**Tuning the volume per atom of Li2Se (antifluorite) by biaxial strain in the (111) plane**

For Li2Se (antifluorite), the biaxial strain in the (111) plane is sought at which the volume per atom equals 18.558 Å³ within 0.050 Å³. All runs use PET-OMat-S in UPET 0.3.1. Of all possible settings, only -2, -1, 0, +1 and +2 % are covered by calculations.

Starting at 0 % yields 17.992 Å³.
It is known that stretching a crystal usually gives it more volume. With the current value too low, the next run uses +2 % and yields 18.548 Å³.
That result meets the target of 18.558 Å³ within the tolerance, so no further runs are needed.